The goal is a minimum direct gap of 6.88 eV, within 0.20 eV. The candidates are 9 crystals that contain fluorine. We calculate them one after the other with PBE, using Quantum ESPRESSO 7.5. Structure relaxation was a separate step. It used another method, PBEsol. Below is the mean atomic mass of each candidate. These values are already known.

```
candidate	structure	mean atomic mass (u)
MgHgHF3	Cmcm	47.1
Cs2HF	R-3m	71.5
ZnF2	rutile	34.5
ZrNF	half-Heusler	41.4
LaH2F	P6/mmm	40.0
Cs2CoAuF6	Fm-3m	63.6
NaHF2	R-3m	15.5
NaBrF6	R-3	27.1
BeF2	P3_121	15.7
```

This rule holds for crystals that contain fluorine in earlier results: if the mean atomic mass is higher, the minimum direct gap is mostly smaller. It guides the search.

For Cs2CoAuF6, the first candidate, the minimum direct gap is 0.54 eV. Too low. We move to a lower mean atomic mass and choose BeF2, whose mean atomic mass is 15.7 u. The result is 8.67 eV. The linear estimate for the mean atomic mass is about 26.2 u. No crystal left matches it exactly. NaBrF6 comes closest with 27.1 u and gives 3.69 eV. Result of the search: none. The wanted crystal should have a mean atomic mass above 15.7 u and below 27.1 u. This follows from the search rule and the results so far. But no candidate we have not yet tried is in that range. The closest we got was 8.67 eV, for BeF2.